Finding the pressure that gives Cr2FeRuN (P4/mmm) a chosen mean nearest-neighbour distance

The target is a mean nearest-neighbour distance of 2.011 Å for Cr2FeRuN (P4/mmm), with a tolerance of 0.001 Å. Runs with PBEsol in GPAW are made at different values of the pressure until it is met. No settings other than 0, 1.5, 3 and 4.5 GPa can be run.

A first run at 0 GPa gives 2.018 Å. So far the value is too high. The relevant fact is that pressure usually brings the atoms closer together. Accordingly, 1.5 GPa is tried next. Its result is 2.014 Å.

Fitting a straight line through the last two runs suggests about 2.6 GPa. At 3 GPa, the nearest available setting, the value is 2.011 Å. This lies within the tolerance of the target, and the search ends.